# Screening crystals that contain tellurium for a chosen density

I go through 17 crystals that contain tellurium one by one, calculating the density with PBEsol in GPAW 26.7.0, until one is within 0.09 g/cm³ of 4.94 g/cm³.

The mean atomic mass of each candidate, known before the search:

| candidate | structure | mean atomic mass (u) |
|---|---|---|
| Ag2SiTe3 | Cmc2_1 | 104 |
| NaNbAg2Te4 | I-42m | 105 |
| Bi4Te3S3 | Cm | 131 |
| Li2AuAsTe4 | P-42m | 100 |
| Cd4TeSeS2 | Cm | 90 |
| Pb5TeS4 | I4/m | 129 |
| LiIn3P2Te2 | P-4m2 | 84 |
| KInTe2 | I4/mcm | 102 |
| TiSn3Te4S4 | R3m | 87 |
| Sn4Te3Se | C2/m | 117 |
| GaTe | rock salt | 99 |
| Na2Ag2TeS | P4mm | 70 |
| Sn4Pb2Te3Se3 | P2/m | 126 |
| Cd4TeSe2S | P-42m | 96 |
| GaIn2Te3 | P-3m1 | 114 |
| YCuTeO | P3m1 | 74 |
| Ge2Sb2Te4Se | Cm | 109 |

In earlier results for crystals that contain tellurium, mean atomic masses and densities mostly rise together, a higher mean atomic mass with a higher density. That guides which candidate I try.

First candidate: TiSn3Te4S4. Its density comes out as 5.30 g/cm³. That is above the target. I move to a lower mean atomic mass and take LiIn3P2Te2 (84 u), which gives 4.88 g/cm³. That is the one. I stop here.